One at a time, 10 crystals that contain iridium are calculated with PBEsol in GPAW until one has a formation energy of -1.4235 eV/atom, within 0.0300 eV/atom. The mean atomic mass of each candidate is already known:

| candidate | structure | mean atomic mass (u) |
|---|---|---|
| CuIrW2 | Pmm2 | 155.86 |
| PtIrRuMo3 | Amm2 | 129.37 |
| AlIr | CsCl type | 109.60 |
| Rh2IrSn | I4/mmm | 129.19 |
| Fe2Ni2Pt3Ir | Pmmm | 125.82 |
| V2NiIrSi2 | R3m | 68.16 |
| BaIr2P2 | I4/mmm | 116.74 |
| TiIr3O8 | Cmmm | 62.71 |
| IrRuMo2Si8 | Cmmm | 59.16 |
| MnGa2Ir | P4/mmm | 96.65 |

For crystals that contain iridium, earlier results link a higher mean atomic mass to a higher formation energy in most cases, which guides the choice of candidate.

1. First comes AlIr, which gives -0.9063 eV/atom.
2. This is more than the target, which points toward a lower mean atomic mass. TiIr3O8, with 62.71 u, gives -1.4039 eV/atom.

This crystal is the one looked for, found after two runs.